**Cd2TeSe (Cm): strain along [010] under uniaxial stress required for a given mean nearest-neighbour distance**

Problem: at which strain along [010] under uniaxial stress does the mean nearest-neighbour distance of Cd2TeSe (Cm) reach 2.6692 Å, within 0.0007 Å? Calculations with bond-order in LAMMPS answer this. Runs can be carried out at -3, -1.5, 0, +1.5 and +3 % and at no other setting.

Starting at 0 % gives 2.6660 Å. The last result is too low, and stretching a crystal usually moves its atoms apart. Accordingly, +3 % is tried next. It yields 2.6714 Å.

A line through the last two points meets the target at about +1.8 %. The run at +1.5 %, the nearest setting, yields 2.6691 Å. The deviation from the target 2.6692 Å is within the tolerance. The search ends here.